Screening crystals that contain aluminium by minimum direct gap

Target: a minimum direct gap of 1.2 eV, within 0.1 eV. Candidates: 12 crystals that contain aluminium. Each is calculated in turn with LAK in VASP. All geometries come from an earlier relaxation with PBEsol. Known mean atomic mass of the candidates:

| candidate | structure | mean atomic mass (u) |
|---|---|---|
| YAl4InN6 | P3m1 | 33 |
| YSc2AlN4 | P1 | 33 |
| AlIn2Sb2P5 | Cm | 66 |
| YAlIn2N4 | Pm | 50 |
| YAlO3 | cubic perovskite | 33 |
| TaAlN2O | C2/m | 50 |
| AlGaIn2S6 | P-6m2 | 52 |
| ScAl3O6 | R3 | 22 |
| AlB3N4 | Pm | 14 |
| GaAlSb2 | R3m | 85 |
| GaAlSb2 | P3m1 | 85 |
| K4TaAlCl12 | R-3m | 44 |

Earlier results for crystals that contain aluminium show that those with a higher mean atomic mass mostly have a smaller minimum direct gap. This guides the choice of candidate. First: ScAl3O6. Result: 6.1 eV. That is too high, so the next candidate has a higher mean atomic mass: GaAlSb2 (R3m), at 85 u. It gives 0.9 eV. Too low. Next comes AlIn2Sb2P5, with a lower mean atomic mass of 66 u. Result: 0.8 eV. The result for AlIn2Sb2P5 moved away from the target, against the rule of thumb. So the mean atomic mass is not all that counts. The search continues. Since the value is too low, AlGaIn2S6 is tried next for its lower mean atomic mass of 52 u. It gives 1.3 eV. This is the crystal that was looked for, so the search ends.